At which shear strain between [100] and [010] does the mean nearest-neighbour distance of Ni5Pd3 (P2/m) come to 2.5602 Å, within 0.0008 Å? Calculations with MACE-MPA-0, run in MACE, are used to settle this. Calculations are limited to a fixed set of settings, namely 0, +0.75, +1.5 and +2.25 %.

A first calculation at 0 % yields 2.5622 Å. With the starting setting at the edge of what is available and its result above the target, the search can only proceed in one direction. It moves to +0.75 %, where the calculation returns 2.5584 Å. No available setting meets the tolerance. The target of 2.5602 Å lies between the results of the neighbouring settings 0 % and +0.75 %, but both miss it by too much. Of the two, +0.75 % comes closest with 2.5584 Å, and linear interpolation places the target at roughly +0.39 %.